## Searching crystals of space group Pm for a crystal with a wanted minimum direct gap

Among 15 crystals of space group Pm, we look for a minimum direct gap of 0.46 eV, allowing 0.10 eV. Candidates are calculated one after another with r2SCAN in the unnamed plane-wave code. Earlier calculations provide the following formation energies for the candidates.

| candidate | formation energy (eV/atom) |
|---|---|
| Mg2ZnCdSe4 | −1.12 |
| Zr2HfSiO8 | −3.38 |
| TaNbBi2O10 | −1.79 |
| Zr2BiAs3S12 | −0.54 |
| Si5SnN8 | −0.94 |
| TiSi2Ge3N8 | −0.73 |
| Zr2As3S12N | −0.44 |
| Al2GaInN4 | −0.93 |
| Mg2ZnCdO4 | −2.11 |
| ZrSi7C8 | −0.23 |
| PtPb3Te2Se2 | −0.42 |
| ZrTi2Pb3O9 | −2.59 |
| GaIn2BP4 | −0.16 |
| Ga7BP8 | −0.45 |
| TiSi4GeN8 | −1.10 |

In earlier results for crystals of space group Pm, candidates with a higher formation energy were mostly those with a smaller minimum direct gap. This informs which one we try next.

The first result, for Mg2ZnCdSe4, is 2.15 eV. To bring the value down, the search moves to a higher formation energy and takes ZrSi7C8 (−0.23 eV/atom), which gives 2.16 eV. The result for ZrSi7C8 moved away from the target, against the rule of thumb, so the formation energy is not all that counts. We continue the search. To bring the value down, the search moves to a higher formation energy and takes GaIn2BP4 (−0.16 eV/atom), which gives 0.50 eV. This is the crystal we were after, which completes the search.